The task: find, among 9 crystals of space group Pmc2_1 that contain phosphorus, a crystal whose lattice parameter a equals 3.23 Å to within 0.03 Å. PBEsol calculations in Quantum ESPRESSO handle one candidate at a time. The mean atomic mass is known beforehand for every candidate, as the table shows.

\begin{tabular}{lr}
\hline
candidate & mean atomic mass (u) \\
\hline
InBPN & 42.65 \\
AlGaAsP & 50.65 \\
Al2PN & 24.74 \\
GaInAsP & 72.61 \\
GaAlP2 & 39.66 \\
Al2AsP & 39.96 \\
B2PN & 16.65 \\
Mn2AsP & 53.94 \\
AlBPN & 20.69 \\
\hline
\end{tabular}

Among crystals of space group Pmc2_1 that contain phosphorus, a higher mean atomic mass mostly goes with a larger lattice parameter a, according to earlier results. This guides our choice of candidates. A first calculation for GaAlP2 yields 3.85 Å. Too high, so we turn to a lower mean atomic mass and pick B2PN (16.65 u). The result is 2.87 Å. A straight line through the last two results places the target at a mean atomic mass of about 25.10 u. Among the remaining candidates, Al2PN comes nearest, with 24.74 u, and gives 3.47 Å. A linear estimate from the last two results suggests a mean atomic mass of roughly 21.50 u. The closest remaining candidate is AlBPN (20.69 u), which yields 3.22 Å. With this the target 3.23 Å is reached, and this crystal is our answer. The search uses four runs.